For Si3GeC4 (Pmm2), the biaxial strain in the (001) plane yielding a mean nearest-neighbour distance of 1.840 Å to within 0.001 Å is sought. LDA calculations with CP2K 2026.2 are used for this purpose. The accessible settings were limited to -3, -2, -1 and 0 %, and no intermediate values were considered.

A value of 1.858 Å results from the initial calculation at 0 %.

The current value was too high. Given that stretching a crystal usually moves its atoms apart, a run at -2 % was carried out, and 1.840 Å was found. This result is within the tolerance, so the search was concluded.